Given 8 crystals of the CsCl type that contain ruthenium, we look for one whose maximum instantaneous d-shell moment equals 1.67 μB within 0.01 μB, calculating candidates one by one with PBEsol+DMFT in w2dynamics. All structures had been relaxed with r2SCAN before these calculations were made. The calculations assume a paramagnet at 600 K.

The maximum lasting d-shell moment of each candidate is known from earlier calculations and is listed below.

| candidate | max. lasting moment of a d shell (μB) |
|---|---|
| VRu | 0.451 |
| RuSi | 0.000 |
| AgRu | 0.534 |
| GaRu | 0.159 |
| TiRu | 0.024 |
| AlRu | 0.128 |
| PtRu | 0.397 |
| RuGe | 0.000 |

Among crystals of the CsCl type that contain ruthenium, a larger maximum lasting d-shell moment mostly goes with a larger maximum instantaneous d-shell moment, according to earlier results. The search uses this rule. Start with AgRu. The result is 1.70 μB. The value exceeds the target, so the choice moves to a smaller maximum lasting d-shell moment. VRu (0.451 μB) gives 1.89 μB. The rule of thumb fails for VRu: its result is further from the target. The maximum lasting d-shell moment does not account for everything, so the search goes on. To lower the result, we choose a smaller maximum lasting d-shell moment. The candidate GaRu (0.159 μB) gives 1.47 μB. The result is below target, so a larger maximum lasting d-shell moment is called for. PtRu has 0.397 μB and comes out at 1.67 μB. The result meets the target of 1.67 μB, so this is the crystal that was looked for.